Search over share of Ir replaced by Cu for a wanted volume per atom of Ir (fcc)

It was to be found at which share of Ir replaced by Cu the volume per atom of Ir (fcc) comes to 11.88 Å³, within 0.20 Å³. For this, calculations were run with PET-MAD-S 1.6 in UPET. No runs can be made at settings other than 0, 25, 75 and 100 %.

A first run was made at 25 % and gave 13.80 Å³.

Too high a value was obtained, and one run does not show which way to go. A second run at 100 % gave 11.46 Å³.

A linear estimate from the last two runs puts the target at about 87 %, so the nearest setting available, 75 %, was used next. It gave 12.21 Å³.

The search ended without a suitable setting. The results for 75 % and 100 %, which are neighbours among the available settings, enclose the target of 11.88 Å³, yet both lie outside the tolerance. 75 % comes closest, at 12.21 Å³, and linear interpolation between the two gives about 86 % for the target.